For W5MoN6 (P-6m2), the biaxial strain in the (0001) plane is sought that gives a volume per atom of 10.315 Å³ to within 0.010 Å³. Each setting is evaluated with PBE in CP2K. Because the runs were restricted to 0, +0.5, +1 and +1.5 %, intermediate settings are not considered here.

The search begins at +1.5 %, where the result is 10.483 Å³. As the result is too high and stretching a crystal usually gives it more volume, the search moves to +0.5 %. That run gives 10.344 Å³. The last step moved in the right direction but not far enough. A run further on, at 0 %, gives 10.277 Å³. The target 10.315 Å³ falls between the results for 0 % and +0.5 %, which are adjacent settings. Both miss the tolerance. Closest: +0.5 %, at 10.344 Å³. A straight line between the two results crosses the target near +0.28 %.

The following table collects every run described in this article, arranged in the sequence in which it was performed.

| strain (%) | volume per atom (Å³) |
|---|---|
| 1.5 | 10.483 |
| 0.5 | 10.344 |
| 0 | 10.277 |